## How the biaxial strain in the (0001) plane is chosen to give HfSiC2 (P6_3mc) a wanted minimum direct gap

In this example, the biaxial strain in the (0001) plane is sought at which the minimum direct gap of HfSiC2 (P6_3mc) reaches 0.973 eV, within 0.020 eV. The question is answered by calculations with PBE in ABINIT. The structures were not relaxed in these calculations. They had already been relaxed with PBEsol. It should be kept in mind that runs are possible at -2.25, -1.5, -0.75 and 0 % and at no other settings.

To begin with, a calculation is made at 0 %. It gives 1.105 eV. The search was started at an extreme setting, and the result came out too high. Only one direction is left open. With -0.75 %, the next run yields 0.972 eV. The target is therefore met within the tolerance, and the search ends here after two runs.